At which biaxial strain in the (001) plane does CsSrBr3 (Pnma) have a band gap of 4.469 eV, to within 0.007 eV? Calculations with PBE in VASP 6.6.1 are used to answer this. We can run the calculations at 0, +1, +2 and +3 %, and at no other settings.

A first run at 0 % comes out at 4.501 eV.

Starting from an end setting gave a result that is too high. The search therefore proceeds in the one direction left open, to +1 %, where the result is 4.469 eV. That is close enough to 4.469 eV, and the search stops after two runs.